Searching crystals of space group Cm that contain tin for a wanted shear modulus

Using MACE-MPA-0 in MACE, we calculate the shear modulus of 14 crystals of space group Cm that contain tin, one at a time, until we find one at 44.2 GPa within 0.9 GPa.

The table below gives the mean nearest-neighbour distance for each candidate, taken from earlier calculations.

| candidate | mean nearest-neighbour distance (Å) |
|---|---|
| VFe5Ge2Sn2 | 2.503 |
| Al2Cd3SnO8 | 1.998 |
| Zr3GeSn2 | 2.812 |
| Si2Ge4Sn3C | 2.359 |
| Si5GeSn2C2 | 2.098 |
| Si4SnC | 2.132 |
| Ga2Ni3Sn2 | 2.504 |
| Sc2TiSnO7 | 1.927 |
| GeSnS2 | 2.621 |
| Si3Ge6Sn | 2.433 |
| ZrSn3Se2S6 | 2.612 |
| CdCu2SnSeS3 | 2.389 |
| Y2GeSnO7 | 1.921 |
| MgSnS3 | 2.521 |

We can use what earlier results tell us about crystals of space group Cm that contain tin. In these, the ones with a larger mean nearest-neighbour distance mostly have a lower shear modulus, and this steers the search.

The first candidate is Si3Ge6Sn, and its shear modulus comes out at 36.5 GPa. The value lies below the target, so we turn to Si4SnC, whose mean nearest-neighbour distance of 2.132 Å is smaller. It comes out at 25.3 GPa. With Si4SnC we ended up further from the target, contrary to the rule of thumb. Clearly mean nearest-neighbour distance does not decide everything, and we continue. We are too low, which points to a crystal with a smaller mean nearest-neighbour distance. With 1.927 Å, Sc2TiSnO7 fits, and it gives 45.0 GPa. That makes this crystal the one we wanted, and the search is done.